Among 9 films with (110) faces, the one with a minimum direct gap of 3.06 eV, within 0.10 eV, was sought. The minimum direct gap was calculated for one candidate at a time at the LDA level with the unnamed code. For each candidate, the mean nearest-neighbour distance obtained in earlier calculations is summarized in the table below.

```
candidate,crystal structure,film,mean nearest-neighbour distance (Å)
PbTe(110),rock salt,4.5 Å,2.982
In3Sb2As(110),–,"14 Å, As at the surface",2.710
AlN(110),zinc blende,9.2 Å,1.831
Li2SiO3(110),Cmc2_1,9.2 Å,1.672
SiS2(110),I-42d,9.5 Å,2.074
In4Se3(110),Pnnm,9.3 Å,2.698
GaSb(110),zinc blende,4.3 Å,2.575
SiO2(110),rutile,8.9 Å,1.720
AlAgTe2(110),I-42d,11.0 Å,2.601
```

Earlier results for films with (110) faces show that those with a larger mean nearest-neighbour distance mostly have a smaller minimum direct gap. This trend was used to guide the choice of candidates. Initially, Li2SiO3(110) was calculated, and its minimum direct gap was found to be 4.63 eV. As the value was too high, SiS2(110) was taken next because of its larger mean nearest-neighbour distance of 2.074 Å. A value of 2.27 eV was obtained. A straight line through the last two results put the target at a mean nearest-neighbour distance of about 1.939 Å. Of the candidates left, AlN(110) came nearest, at 1.831 Å, and gave 2.99 eV. This crystal is therefore the one that was sought, and the search was ended.